For AlGaSbP (R3m), the biaxial strain in the (10-10) plane is varied until the minimum optical phonon frequency equals 68.28 cm⁻¹ within 0.90 cm⁻¹. Each run uses PBEsol in the unnamed code. The available settings are restricted to -3, -1.5, 0, +1.5 and +3 %.

Starting point: +3 %, with a result of 70.93 cm⁻¹. The first run used the outermost setting and gave a value that is too high. Only settings on one side remain, so the next run uses +1.5 %. It gives 68.64 cm⁻¹. That lies within the tolerance, so no further run is needed. Total: two runs.